We search 10 crystals of four elements for one with a density of 5.352 g/cm³, within 0.100 g/cm³, and calculate the density with PBEsol in VASP 6.6.1 for one candidate at a time.

Below, we list the mean atomic mass of each candidate, available before the search.

\begin{tabular}{lr}
\hline
candidate & mean atomic mass (u) \\
\hline
GaIn2Bi2P (I-4m2) & 125 \\
BaSrTi2O6 (Pmma) & 42 \\
SrSnBi2O6 (Fm-3m) & 72 \\
In2Ni3PBr (R3m) & 74 \\
LuSc2BiO6 (P4/mmm) & 57 \\
Al2Ga2InP5 (Pm) & 46 \\
HfIrRu2O8 (P2/m) & 58 \\
V7GeSnC7 (P3m1) & 40 \\
La3Y3Ta2O14 (Pm) & 58 \\
BaMgC2O6 (R-3m) & 28 \\
\hline
\end{tabular}

For crystals of four elements, earlier results show that the density mostly rises with the mean atomic mass, with a higher mean atomic mass giving a higher density. This steers the search.

The first candidate is LuSc2BiO6, and its density comes out at 7.430 g/cm³.

We are above the target and move to a lower mean atomic mass: BaMgC2O6, at 28 u, yields 3.896 g/cm³.

A linear estimate from the last two results suggests a mean atomic mass of roughly 40 u. The closest remaining candidate is V7GeSnC7, with 40 u, whose calculation yielded 5.340 g/cm³.

This crystal meets the criterion, and the search closes.